## Adjusting shear strain between [110] and [001] to reach a chosen minimum direct gap in BaTiO3 (cubic perovskite)

Aim: find the shear strain between [110] and [001] at which the minimum direct gap of BaTiO3 (cubic perovskite) reaches 1.906 eV, within 0.005 eV. Calculations with revTPSS in VASP answer this. The available settings are 0, +0.75, +1.5 and +2.25 %. No other setting can be run.

The first run, at 0 %, gives 1.940 eV. Run 1 was at an end of the available range. The value was too high. The search continues on the one remaining side. Setting +0.75 % gives 1.904 eV.

The result is close enough to the target. No further run is needed. Interpolation between the runs puts exactly 1.906 eV at about +0.708 %.